Here the task was to find, among 10 crystals that contain thallium, a crystal with a transverse speed of sound of 1.42 km/s (tolerance 0.07 km/s). We worked through them one by one with LDA calculations in CP2K. Here is the volume per atom for each candidate, as known from earlier calculations.

| candidate | structure | volume per atom (Å³) |
|---|---|---|
| CaTl3 | Cu3Au type | 26.2 |
| TlBiS2 | P6_3/mmc | 25.5 |
| LaTlHg2 | Heusler | 25.0 |
| Al2TlP3 | I-4m2 | 21.9 |
| KTlBr2 | P-3m1 | 33.5 |
| TlBiO3 | cubic perovskite | 15.2 |
| TlAgSe2 | I-42d | 27.8 |
| Sc6TlSnB2 | Fm-3m | 19.0 |
| Tl2Te5 | I4/m | 33.3 |
| InTlS2 | P6_3/mmc | 22.8 |

Earlier results for crystals that contain thallium showed that those with a larger volume per atom mostly had a lower transverse speed of sound. We used that to guide the choice.

We started with TlBiO3, which gave 2.44 km/s. That was too high, so the next crystal had a larger volume per atom. It was Al2TlP3, with 21.9 Å³, and it gave 3.02 km/s. The result for Al2TlP3 moved away from the target, against the rule of thumb, so volume per atom was not all that mattered. We went on with the search. Since the result was above the target, we moved to a larger volume per atom and took Tl2Te5 (33.3 Å³), which gave 1.39 km/s. That matched the target of 1.42 km/s, and the search ended after three runs.